Which share of S replaced by Se gives S (Pm-3m) a density of 4.85 g/cm³, within 0.10 g/cm³? We address this with LDA calculations in CP2K 2026.2. Calculations are available only at 0, 25, 50, 75 and 100 %.

Our first run uses 100 % and returns 6.14 g/cm³. At the edge of the available range, the first setting gives a value above the target. The search is thus restricted to one side. Setting 50 % is tried next and yields 4.89 g/cm³. This is within the tolerance, so no further run is needed.